For TiCoSb (half-Heusler), the share of Ti replaced by Zr is sought at which the density equals 7.983 g/cm³ to within 0.030 g/cm³. The runs were made in UPET with PET-OMat-S. For this question, results can be obtained at 0, 25, 50, 75 and 100 % only.

A first run was made at 50 %, giving 7.682 g/cm³. As the value is too low and the direction could not yet be judged, a second run was carried out at 25 %. A value of 7.554 g/cm³ was obtained. The next run was made on the other side, at 75 %, because the last step had gone the wrong way. It gave 7.822 g/cm³. The next run was made further along, at 100 %, because the last step had not gone far enough. It gave 7.975 g/cm³. The tolerance is met, so the search is ended here.